Screening crystals of four elements by minimum direct gap

We look among 11 crystals of four elements for one whose minimum direct gap is 1.76 eV, to within 0.10 eV. Each candidate is calculated separately with r2SCAN in VASP 6.6.1. All structures were first relaxed with PBE. The calculations here then started from them. The mean atomic mass of every candidate is already known:

| candidate | structure | mean atomic mass (u) |
|---|---|---|
| KLiSO4 | P6_3 | 20.3 |
| BaSrTi2O6 | Cm | 41.7 |
| YSc2In2N5 | Imm2 | 47.8 |
| NaInSO | Pmm2 | 46.5 |
| LuSc2AlO6 | R3 | 38.8 |
| ZrHfGe2O8 | C2/m | 45.2 |
| CaTiSeO2 | P3m1 | 39.8 |
| SrAl2SnO6 | Imm2 | 35.6 |
| ZnPbTeSe | R3m | 119.8 |
| Mg3HgSe2S2 | Pmm2 | 61.9 |
| ZrMn2SnO6 | R3 | 41.6 |

For crystals of four elements, earlier results point one way: a higher mean atomic mass mostly comes with a smaller minimum direct gap. The choice of candidate follows this. The first crystal calculated is KLiSO4. Result: 6.01 eV. Too high. So next a crystal with a higher mean atomic mass: Mg3HgSe2S2, whose mean atomic mass is 61.9 u. It gives 1.74 eV. This crystal meets the condition, and the search ends here.